# Locating the biaxial strain in the (001) plane that gives WMo (Cmme) a chosen volume per atom

Calculations with EAM, run in LAMMPS 22 Jul 2025, are used to find the biaxial strain in the (001) plane at which WMo (Cmme) has a volume per atom of 15.90 Å³ to within 0.03 Å³. Only the following settings can be calculated: -1.5, -0.75, 0, +0.75 and +1.5 %.

The first run, at 0 %, gives 15.78 Å³.

Current value: too low. As stretching a crystal usually gives it more volume, the search turns to +0.75 %, which returns 15.92 Å³.

The result is close enough to the target, and no further runs are needed.